# Target in-plane stress of MgCO3 (R-3c): search over biaxial strain in the (0001) plane

The in-plane stress of MgCO3 (R-3c) is to reach 1.85 GPa, within 0.40 GPa, by choice of the biaxial strain in the (0001) plane. Runs use WC in SIESTA. Calculations can be run at -1.5, -0.75, +0.75 and +1.5 % only.

A first run at −0.75 % yields −2.12 GPa. The current value is too low. It is known that more stretching needs more tensile stress. The next setting is therefore +0.75 %, giving 2.04 GPa. That is close enough to the target, so the search stops here. Between the runs, 1.85 GPa is reached at about +0.681 % by interpolation.